# Screening crystals that contain bromine by effective hole mass

The task is to find which of 8 crystals that contain bromine has an effective hole mass of 2.53 mₑ, within 0.04 mₑ. The effective hole mass is calculated for one candidate at a time with r2SCAN+D3(BJ) in VASP 6.6.1.

For each candidate, the band gap is already available from earlier calculations. The values are as follows.

| candidate | band gap (eV) |
|---|---|
| Cs2AgBiBr6 (Fm-3m) | 1.6 |
| AuBr (I4_1/amd) | 2.1 |
| SnPBr (P3m1) | 0.9 |
| TiPbBr6 (P312) | 1.7 |
| SiBr4 (P2_1/c) | 4.7 |
| BiBr (C2/m) | 0.9 |
| TiBr4 (C2/c) | 1.9 |
| LiAg3Br4 (Pm-3m) | 1.4 |

In earlier results for crystals that contain bromine, the effective hole mass has mostly been larger where the band gap is larger, so the band gap serves as a guide for picking candidates.

For the first candidate, AuBr, the calculation gives 0.48 mₑ. Too low, so we choose a larger band gap. The next candidate is SiBr4 (4.7 eV), which gives 2.52 mₑ. This is the crystal the search was looking for.